### Selecting one of the crystals of three elements by its Debye temperature

To find which of 13 crystals of three elements has a Debye temperature of 347.1 K within 20.0 K, candidates are calculated one at a time with SevenNet-0 in SevenNet 0.13.0.

Below, each candidate is listed with its mean atomic mass, which is known beforehand.

| candidate | mean atomic mass (u) |
|---|---|
| Nb3VC4 (Pm-3m) | 47.21 |
| HfSiO4 (I4_1/amd) | 45.10 |
| TaRuO4 (Pmmm) | 57.67 |
| NaCrTe2 (R-3m) | 82.55 |
| TiCo2Ag (P-6m2) | 68.40 |
| Zr3Hf2O10 (C2/m) | 52.71 |
| FeCo2Ni (P3m1) | 58.10 |
| TaNbC (R3m) | 95.29 |
| Al2Se2S (Cm) | 48.79 |
| HfTiC2 (R3m) | 62.59 |
| InAg2Au (P3m1) | 131.88 |
| Al3Co2Ag (Cm) | 51.11 |
| Co3Pd4Sn4 (P3m1) | 97.94 |

Among crystals of three elements, a higher mean atomic mass has mostly gone with a lower Debye temperature in earlier results, and the search uses this as a guide.

The calculation for Nb3VC4, the first candidate, gives 623.1 K.

That is too high, so a crystal with a higher mean atomic mass comes next: TaNbC, whose mean atomic mass is 95.29 u. It gives 338.7 K.

TaNbC meets the target with 338.7 K. The search took two runs.